# Which biaxial strain in the (0001) plane gives ZnHgS2 (P3m1) the mean nearest-neighbour distance we want

Take ZnHgS2 (P3m1). Which biaxial strain in the (0001) plane gives it a mean nearest-neighbour distance of 2.3935 Å, to within 0.0007 Å? We'll find out by running Stillinger-Weber in LAMMPS 22 Jul 2025. We can't pick any setting we like. We can run at -3, -2, -1 and 0 %, and only there.

The first run is at −1 %, and it gives 2.3993 Å.

Our value is too high. Because stretching a crystal usually moves its atoms apart, the next step is −3 %. It gives 2.3915 Å.

Now we've bracketed it. The answer is somewhere between −3 % and −1 %. Next run: −2 %. Result: 2.3950 Å.

We cannot meet the target of 2.3935 Å with any setting. The two neighbours −3 % and −2 % bracket it. Each one misses. The closer one is −2 %, at 2.3950 Å. Straight-line interpolation gives about −2.4 %.